Hf2Ta3C5 (C2/m): volume per atom against strain along [010] under uniaxial stress

Exercise: at which strain along [010] under uniaxial stress does the volume per atom of Hf2Ta3C5 (C2/m) reach 11.39 Å³, within 0.01 Å³? We answer this with PET-MAD-S 1.6 calculations in UPET 0.3.1. Consider only -3, -2, -1 and 0 %, since runs at any other setting are not possible here.

The first run, at 0 %, gives 11.58 Å³. The value so far is too high. Since stretching a crystal usually gives it more volume, the next setting is −1 %. It gives 11.48 Å³. A linear estimate based on the last two runs gives about −1.9 %. At −2 %, the nearest available setting, the result is 11.40 Å³. The value is accepted. In total, three runs were made.